## Picking from crystals of four elements the crystal closest to a target effective hole mass

We look among 14 crystals of four elements for one whose effective hole mass is 3.4 mₑ, to within 0.1 mₑ. Each candidate is calculated separately with PBE in SIESTA.

For every candidate, the band gap is available from earlier calculations. They are listed below.

| candidate | structure | band gap (eV) |
|---|---|---|
| Al4GaSbP4 | Cm | 0.67 |
| BaCaSeO | P4/mmm | 1.60 |
| Mg5TeSeS3 | R3m | 1.24 |
| ZnPb4Te3S2 | Cm | 0.86 |
| Lu2TaNbO8 | C2 | 3.55 |
| HfSiGe4N8 | R3m | 1.32 |
| ScGaSi2O7 | C2 | 3.92 |
| YScInN3 | Imm2 | 1.15 |
| YAlInN3 | P2_1 | 1.98 |
| Sr2HfSnO6 | P4/m | 3.14 |
| Li2YScS4 | C2/m | 1.67 |
| La3ScCo4Te4 | P-43m | 0.42 |
| NaLiB2O4 | I-4 | 6.75 |
| Hf2SiGeO8 | I-4m2 | 4.38 |

Among crystals of four elements, a larger band gap has mostly gone with a larger effective hole mass in earlier results, so the search uses that.

The first crystal calculated is La3ScCo4Te4. Result: 1.7 mₑ.

Too low, so we go to a larger band gap: ScGaSi2O7 (3.92 eV), which gives 2.3 mₑ.

Below target. Next is NaLiB2O4, with a larger band gap of 6.75 eV. Result: 3.4 mₑ.

This crystal meets the condition, and the search ends here.